Calculations with r2SCAN in VASP were used to find the strain along [100] under uniaxial stress giving Al2Ru (Fddd) a minimum optical phonon frequency of 134.01 cm⁻¹, within 1.00 cm⁻¹. Only the settings -2, -1, 0, +1 and +2 % were available for the runs.

A first run at +1 % gave 128.48 cm⁻¹. The result fell short of the target, but a single run gave no direction. A second run at −1 % gave 138.73 cm⁻¹. A linear estimate from the last two runs put the target at about −0.1 %. The run was made at 0 %, the nearest available, and gave 134.04 cm⁻¹. The value lay within the tolerance, which ended the search.